We look for the strain along [010] under uniaxial stress that brings the density of states near the Fermi level of Ta2Nb2TeC2S (Pmm2) to 0.253 states/eV per atom, allowing a tolerance of 0.005 states/eV per atom. The calculations use SCAN in VASP. The geometries used here come from an earlier relaxation with PBE. Since calculations could be done at 0, +1, +2 and +3 % only, the question must be answered among these values.

Starting at 0 %, we find 0.342 states/eV per atom.

Starting from the end of the range gave a value that was too high. That leaves settings on one side only. With +2 % the result is 0.277 states/eV per atom.

Drawing a straight line through the last two results, we expect the target near +2.7 %. We therefore run at +3 %, the closest available setting, and obtain 0.252 states/eV per atom.

That is close enough to 0.253 states/eV per atom, and the search stops after three runs.